Searching among crystals that contain palladium for a crystal with a chosen mean nearest-neighbour distance

Among 9 crystals that contain palladium, one with a mean nearest-neighbour distance of 2.49 Å within 0.01 Å is sought. The calculations use PET-OMat-S in UPET, one candidate at a time. Known values of mean atomic mass for the candidates are collected below.

```json
[
  {"candidate": "Pd4Ir4Si5Ge3 (Pm)", "mean atomic mass (u)": 97},
  {"candidate": "La2Ga4NiPd (Amm2)", "mean atomic mass (u)": 90},
  {"candidate": "Fe2NiPd (P3m1)", "mean atomic mass (u)": 69},
  {"candidate": "VPdPt (Pmmm)", "mean atomic mass (u)": 117},
  {"candidate": "ZrNb2PdSi4 (Pm)", "mean atomic mass (u)": 62},
  {"candidate": "CeHgPd (P-62m)", "mean atomic mass (u)": 149},
  {"candidate": "CoPdSi2 (P2_1)", "mean atomic mass (u)": 55},
  {"candidate": "Cd2Au3Pd2Si3 (P2/m)", "mean atomic mass (u)": 111},
  {"candidate": "Pd3W3Si2Ge (P-6)", "mean atomic mass (u)": 111}
]
```

Among crystals that contain palladium, a higher mean atomic mass has mostly gone with a larger mean nearest-neighbour distance in earlier results, and the choice here follows this. Starting with CeHgPd, the calculation gives 2.95 Å. Too high. Next is Fe2NiPd, whose mean atomic mass of 69 u is lower, with a result of 2.54 Å. Joining the last two results by a straight line gives a mean atomic mass of about 59 u. ZrNb2PdSi4, with 62 u, is nearest among those left and yields 2.51 Å. From the last two results, a straight line points to a mean atomic mass of about 57 u. Closest to that is CoPdSi2, with 55 u, which gives 2.40 Å. With four runs completed, the search comes to an end without finding the wanted crystal. Both the results and the rule behind the search point to a mean atomic mass between 55 u and 62 u. Among the candidates not yet computed, none has a value in that interval. The best result remains ZrNb2PdSi4's, with 2.51 Å.